We calculate the lattice parameter a of BP (zinc blende) with PBE+D3 in SIESTA 5.4.2 at several values of the pressure, and stop when it reaches 4.47 Å within 0.01 Å. We restrict the search to 0, 5, 10 and 20 GPa, since the setup allows runs at these settings only.

At 5 GPa, the first calculation yields 4.51 Å.

The current value is too high, and pressure usually shortens the lattice parameters. The next run therefore uses 20 GPa and returns 4.40 Å.

A linear estimate from the last two runs puts the target near 10.5 GPa. We run the nearest available setting, 10 GPa, and get 4.47 Å.

This falls within the tolerance, which completes the search in three runs.

The table below lists all runs described above, in the order in which we made them.

| pressure (GPa) | a (Å) |
|---|---|
| 5 | 4.51 |
| 20 | 4.40 |
| 10 | 4.47 |